Among 9 crystals of three elements, we searched for one with a mean nearest-neighbour distance of 2.1679 Å, within 0.0200 Å, calculating the mean nearest-neighbour distance with AM05 in Quantum ESPRESSO 7.5 for one candidate at a time.

For all candidates, the mean atomic mass was available beforehand and is listed below.

```
candidate                   mean atomic mass (u)
KPtF3 (cubic perovskite)                    58.2
YGaN2 (P3m1)                                46.7
CsCaBr3 (cubic perovskite)                  82.5
InAgO (P4/mmm)                              79.6
LiInO (P4/mmm)                              45.9
BaPbO3 (cubic perovskite)                   78.5
BaWO3 (cubic perovskite)                    73.8
VFeBi (half-Heusler)                       105.3
Si5GeN8 (F-43m)                             23.2
```

Candidates were chosen according to earlier findings for crystals of three elements, in which a higher mean atomic mass mostly accompanied a larger mean nearest-neighbour distance. For BaPbO3, calculated first, the mean nearest-neighbour distance came out as 2.3153 Å. To lower the result, we selected BaWO3, whose mean atomic mass of 73.8 u was lower, and obtained 2.1765 Å. This crystal was therefore identified as the one sought, and the search ended after two runs.